Finding the share of As replaced by Sb that gives Al4As3P (I-42m) a chosen lattice parameter a

For Al4As3P (I-42m), the share of As replaced by Sb is varied until the lattice parameter a reaches 5.88 Å within 0.02 Å, with each run calculated by PBEsol in VASP 6.6.1. At settings other than 0, 33.3, 66.7 and 100 %, no runs could be done.

We start at 0 %, which gives 5.63 Å. With the first run at the limit of the range and its value too low, only the settings on the far side were left to try. 33.3 % came next and gave 5.75 Å. From a straight line through the last two runs, the target should be reached near 69 %. The run at 66.7 %, the nearest available setting, gives 5.87 Å. The result lies close enough to 5.88 Å to count as a match, and the search stopped here.